Target: a band gap of 2.486 eV, within 0.200 eV, among 11 crystals that contain oxygen. Candidates are calculated sequentially with G0W0@PBE in VASP. The geometries used here were obtained from an earlier relaxation with PBEsol.

The table below gives the known mean atomic mass of every candidate.

```
candidate	structure	mean atomic mass (u)
Ga2O3	Cmc2_1	37.49
ScInSiGeO7	P1	33.86
Rb2TaNbO6	P4/mmm	54.08
AlGa3O6	R3	33.21
GeC3O8	C2	19.72
LaAlO3	P-6m2	42.78
BaSrTi2O6	Pm	41.67
MgZn3O4	P3m1	35.56
SiGeO4	P2_1	27.45
RbBrO3	R3m	42.67
HfTiO4	Cmmm	48.39
```

In earlier results for crystals that contain oxygen, crystals whose mean atomic mass is higher mostly have a band gap that is smaller. This trend steers the search.

The first candidate is HfTiO4, with a calculated band gap of 3.779 eV.

Since the value is too high, Rb2TaNbO6 is tried next because of its higher mean atomic mass of 54.08 u. Its result is 2.528 eV.

This is the crystal the search was looking for, so it ends here.